The question here is which share of Ga replaced by Al gives Ga2TeSeS (Cc) a reflectance at 589 nm of 19.0 %, within 0.3 %, and we settled it with HSE06 calculations in VASP 6.6.1. The available runs are restricted to 0, 50, 75 and 100 %, and intermediate settings were not computed.

The first run, at 100 %, gives 17.4 %. With the first run at an extreme setting giving too low a value, there was only one way to go, and 75 % was run next, giving 18.0 %. A linear estimate from the last two runs points to about 33 %. We used 50 %, as near to this as possible, and found 18.5 %. The last step helped but did not go far enough, so 0 %, further along, came next and gave 19.8 %. None of the available settings gives a result within the tolerance of the target. The target, 19.0 %, sits between the results at the adjacent settings 0 % and 50 %. The closer one is 50 %, at 18.5 %, and linear interpolation places the target at roughly 31 %.